So, for BN (wurtzite): which thickness of a film with (10-10) faces brings its surface energy to 2.277 J/m², to within 0.001 J/m²? We'll work it out with PET-OMAD-S, using UPET 0.3.1. Keep in mind that the choices are 6.6, 8.8, 11 and 13.2 Å. We can't do a run at any other setting.

Our first run is at 6.6 Å, and it comes out at 0.292 J/m².

Too low on the first try, and that was at the end of the range, so there is nothing further in that direction. We go to 8.8 Å, which comes out at 2.264 J/m².

That moved us toward the target but not all the way, so we push on to 13.2 Å. It gives 2.277 J/m².

This result meets the target within the tolerance, and with three runs made, we're finished.